The mean nearest-neighbour distance of crystals that contain phosphorus and the choice of a crystal

Here the search runs over 13 crystals that contain phosphorus. The aim is a mean nearest-neighbour distance of 2.062 Å, within 0.050 Å, and each candidate is calculated separately with PET-MAD-S 1.6 in UPET.

The mean atomic mass is already known for all candidates. It is listed in the following table.

```
candidate             mean atomic mass (u)
AlGaBiP (Pmm2)                          84
AlSb2AsP2 (P3m1)                        68
Ga2In4As4PN (C222)                      79
Cs2Rb2PBr (R-3m)                        91
Zr2Ge2PBr (P4mm)                        73
LiAlPBr (P6_3mc)                        36
AlIn5P6 (P-4m2)                         66
Al8As5P3 (Cm)                           43
Al3Ga4As4P3 (R3m)                       54
Cs4SnPBr3 (P-6m2)                      102
AlGaIn2Sn8P4 (P-6m2)                    87
WMoP3N (Cm)                             64
In2BAsP2 (Cm)                           63
```

Within crystals that contain phosphorus, earlier results show a higher mean atomic mass mostly paired with a larger mean nearest-neighbour distance, and this is what guides the choice here.

First we calculate AlGaBiP, which gives 2.501 Å. This is too high, so the next candidate should have a lower mean atomic mass: WMoP3N, with a mean atomic mass of 64 u. It gives 2.047 Å. Its result lies within the tolerance of the target, so this is the crystal sought, found after two runs.